Finding a crystal with the required elastic constant C44 among crystals of space group P6_3/mmc that contain arsenic

Problem: which of the 8 crystals of space group P6_3/mmc that contain arsenic has an elastic constant C44 of 11.19 GPa, to within 0.50 GPa? The elastic constant C44 is calculated with PBE in VASP, one candidate at a time. We begin with the volume per atom of each candidate, known from earlier calculations.

```
candidate,volume per atom (Å³)
TiAs,17.5
LiBeAs,15.7
Na3As,25.4
Li3As,16.1
NaCuAs,21.0
K3As,38.7
NaMgAs,23.2
NaBeAs,19.1
```

Among crystals of space group P6_3/mmc that contain arsenic, a larger volume per atom has mostly gone with a lower elastic constant C44 in earlier results, and we use this to choose. The calculation for TiAs, taken first, gives 114.43 GPa. Above target, so the next candidate has a larger volume per atom. This is K3As, at 38.7 Å³, giving 4.82 GPa. Below target, so the next candidate has a smaller volume per atom. This is Na3As, at 25.4 Å³, giving 9.83 GPa. A straight line through the last two results puts the target at a volume per atom of about 21.8 Å³. Of those left, NaCuAs is nearest (21.0 Å³) and gives 11.05 GPa. That is close enough to the target, so this crystal is the answer.